**A search over the strain along [100] under uniaxial stress for a chosen mean nearest-neighbour distance of TiTaVWC2 (Pm)**

Using r2SCAN in VASP, we seek the strain along [100] under uniaxial stress for which the mean nearest-neighbour distance of TiTaVWC2 (Pm) comes to 2.101 Å, allowing a tolerance of 0.001 Å. Only the settings 0, +0.75, +1.5 and +2.25 % were available for the calculations, and any answer must be drawn from them.

Starting at 0 %, the calculation returns 2.097 Å. The value so far was too low. Because stretching a crystal usually moves its atoms apart, the next run used +0.75 %, which gave 2.101 Å. This lies within the tolerance, so the search ends here.